Selecting a crystal by band gap from among crystals of space group P-3m1

The aim is to find, among 12 crystals of space group P-3m1, one with a band gap of 0.50 eV within 0.10 eV. Candidates are calculated one by one using r2SCAN in VASP. The geometries used here were obtained from an earlier relaxation with PBE+D3(BJ).

Below, the candidates are listed together with their mean atomic mass, which is known beforehand.

<table>
<tr><th>candidate</th><th>mean atomic mass (u)</th></tr>
<tr><td>Ti2Pt3Se10</td><td>98.0</td></tr>
<tr><td>YAl2N3</td><td>30.8</td></tr>
<tr><td>VSnSe4</td><td>80.9</td></tr>
<tr><td>TiSn3Se8</td><td>86.3</td></tr>
<tr><td>PbBi4Te7</td><td>161.4</td></tr>
<tr><td>WSnS4</td><td>71.8</td></tr>
<tr><td>Al2S3</td><td>30.0</td></tr>
<tr><td>Sn3Se2S4</td><td>71.4</td></tr>
<tr><td>ZnH2O2</td><td>19.9</td></tr>
<tr><td>Zr2Se3S</td><td>75.2</td></tr>
<tr><td>MgAl2H8</td><td>7.8</td></tr>
<tr><td>ZrPtSe4</td><td>100.4</td></tr>
</table>

Among crystals of space group P-3m1, a higher mean atomic mass has mostly gone with a smaller band gap in earlier results. The search uses this to decide which candidate to try.

For the first candidate, ZnH2O2, the result is 3.03 eV. As the value exceeds the target, a crystal with a higher mean atomic mass is chosen next. This is TiSn3Se8, at 86.3 u, and the result is 0.17 eV. A straight line through the last two results puts the target at a mean atomic mass of about 78.6 u. Of the remaining candidates, VSnSe4 comes closest (80.9 u), and it gives 0.00 eV. This goes against expectation: VSnSe4 brings the value further from the target, so factors other than the mean atomic mass play a part. The search proceeds. As the value falls short of the target, a crystal with a lower mean atomic mass is chosen next. This is Sn3Se2S4, at 71.4 u, and the result is 0.83 eV. Drawing a straight line through the two most recent results points to a mean atomic mass near 75.2 u. We therefore try Zr2Se3S (75.2 u) and obtain 0.46 eV. That matches the target within the tolerance, and the search stops.